Here's a search through 10 crystals of space group P4mm for a band gap of 1.801 eV (tolerance 0.070 eV). Each band gap is a PBEsol calculation in the unnamed code, done one candidate at a time. For each candidate, the volume per atom is already available from earlier calculations:

\begin{tabular}{lr}
\hline
candidate & volume per atom (Å³) \\
\hline
BaTiO3 & 12.65 \\
TiSnO3 & 12.96 \\
PbTiO3 & 12.70 \\
AlCoCuRu & 12.05 \\
BaTiSe3 & 24.93 \\
BaTiS3 & 21.60 \\
LaCu2BiSe2O2 & 17.15 \\
CeCu2BiSe2O2 & 16.75 \\
KNbO3 & 12.82 \\
RbNbO3 & 15.98 \\
\hline
\end{tabular}

The earlier results for crystals of space group P4mm point to a trend: a larger volume per atom mostly goes along with a smaller band gap. That's what guides the choice here.

1. I started with RbNbO3, which gives 1.657 eV.
2. That's below the target. Next is TiSnO3, whose volume per atom is smaller at 12.96 Å³, and it gives 0.933 eV.
3. TiSnO3 went in the opposite direction to what the volume per atom suggested, so the volume per atom is only a rough guide. Since the result is below the target, I picked a crystal with a smaller volume per atom, BaTiO3 with 12.65 Å³, and got 1.849 eV.

This crystal fits 1.801 eV, which means the search is over after three runs.